To establish the biaxial strain in the (001) plane that gives RbMnF3 (cubic perovskite) a density of 4.203 g/cm³ (tolerance 0.010 g/cm³), a series of AM05 calculations was performed with SIESTA. Runs are available at -2, -1, 0, +1 and +2 % and at no other settings.

The first run was performed at 0 % and gave 4.310 g/cm³. It is known that stretching a crystal usually lowers its density. With the current value too high, the search moved to +2 %, where the result was 4.199 g/cm³. The result is within the tolerance, and no further runs were needed. In total the search took two runs. Interpolating between the runs, exactly 4.203 g/cm³ would be reached at about +1.93 %.